## How the share of Mo replaced by W must be set to reach the wanted elastic constant C11 in TaMo3CN3 (P3m1)

Task: determine the share of Mo replaced by W for which the elastic constant C11 of TaMo3CN3 (P3m1) equals 629.6 GPa to within 4.0 GPa, using PET-OMat-S calculations in UPET 0.3.1. The runs are restricted to 0, 33.3, 66.7 and 100 %, and no other settings are available.

A first calculation at 100 % yields 636.3 GPa. The first run, at the outermost setting, gave a value that is too high. With that, the search can only move in one direction. Next comes 66.7 %, with a result of 618.5 GPa. The target of 629.6 GPa falls between the results for 66.7 % and 100 %, which are adjacent settings, yet neither result is within the tolerance. We therefore report the closest, 100 %, at 636.3 GPa. Linear interpolation between the two places the target at roughly 87 %.